At which biaxial strain in the (010) plane does the strain normal to the plane of TaNbVCN2 (Amm2) reach 1.400 %, within 0.200 %? We answer this with PET-OMat-S calculations in UPET 0.3.1. The available settings are -3, -1.5, +1.5 and +3 %. Runs at any other setting are not possible.

The first setting is -3 %. It gives 2.694 %.

With the value too high, and knowing that a crystal that is stretched in a plane usually gets thinner across it, we choose +1.5 %. This run gives -1.115 %.

Fit a straight line to the last two points. It predicts the target at about -1.5 %. So we try -1.5 %, which gives 1.263 %.

This is close enough to 1.400 %. The search ends after three runs.

Each run is shown below, in the order in which it was made.

```
strain (%),normal strain (%)
-3,2.694
1.5,-1.115
-1.5,1.263
```